For Si (diamond), we look for the thickness of a hydrogen-capped film with (001) faces giving a band gap of 1.62 eV, accepting results within 0.06 eV. The calculations use HSE06@PBE in GPAW 26.7.0. Structural relaxation was carried out separately, using PBEsol, before the properties were calculated. Calculations can be carried out only at 4.1, 9.5, 14.9 and 20.4 Å, so any answer is restricted to these settings.

Starting at 4.1 Å gives a value of 2.97 eV. The first run used a setting at the end of the available range, and its result was too high. Only settings on one side therefore remain, and the next to try is 14.9 Å, which gives 1.59 eV. That is within the tolerance of the target value, and no further runs are needed.